We look for a crystal with a net spin moment per atom of 1.384 μB, within 0.050 μB. There are 10 crystals of space group Pmm2 that contain rhodium to choose from. Each candidate is calculated on its own, with PBEsol in VASP 6.6.1. Earlier calculations give the volume per atom of each candidate. The table lists them.

| candidate | volume per atom (Å³) |
|---|---|
| CoCu2RhIr2 | 12.6 |
| Co11Rh | 10.7 |
| Co2NiRh | 11.4 |
| Al8Co3Cu3Rh2 | 12.3 |
| CoNi2Cu2Rh | 11.3 |
| NiPd2Rh | 13.4 |
| Co6RhRu | 11.2 |
| Co6NiRh | 10.9 |
| CoCu2Pt2Rh | 13.0 |
| Al6CoNi3Rh2 | 12.2 |

This rule holds for crystals of space group Pmm2 that contain rhodium in earlier results: if the volume per atom is larger, the net spin moment per atom is mostly smaller. It guides the search.

For Co6RhRu, the first candidate, the net spin moment per atom is 1.101 μB. This is too low. So we pick a crystal with a smaller volume per atom: Co11Rh, with 10.7 Å³. It gives 1.503 μB. The linear estimate for the volume per atom is about 10.8 Å³. No crystal left matches it exactly. Co6NiRh comes closest with 10.9 Å³ and gives 1.367 μB. The search ends here, after three runs. This is the crystal we looked for.